Choosing pressure to set the lattice parameter a of TiNbSiC (P4/mmm)

Question: what pressure gives TiNbSiC (P4/mmm) a lattice parameter a of 3.3275 Å, within 0.0010 Å? The runs below use PET-MAD-S 1.6 as implemented in UPET 0.3.1. I can run calculations only at the following settings: 0, 1.5, 3 and 4.5 GPa.

Run one, at 0 GPa: 3.3446 Å.
So far the result is too high. Because pressure usually shortens the lattice parameters, the next run used 3 GPa. It gives 3.3281 Å.
That is within the tolerance, so the search ends here.